# Mean nearest-neighbour distance of GeC (wurtzite) as a function of pressure

The question is this. At what pressure does the mean nearest-neighbour distance of GeC (wurtzite) reach 1.9647 Å, within 0.0010 Å? We answer it with PET-OMAD-S calculations in UPET 0.3.1. Runs are only possible at 0, 1.5, 3 and 4.5 GPa.

The first run is at 3 GPa. It gives 1.9628 Å. So far the value is too low. Since pressure usually brings the atoms closer together, the search moves to 1.5 GPa. The result is 1.9680 Å. Settings 1.5 GPa and 3 GPa sit next to each other. Their results lie either side of 1.9647 Å. Neither falls within the tolerance. The best available is 3 GPa, at 1.9628 Å. Drawing a line between the two results gives about 2.5 GPa.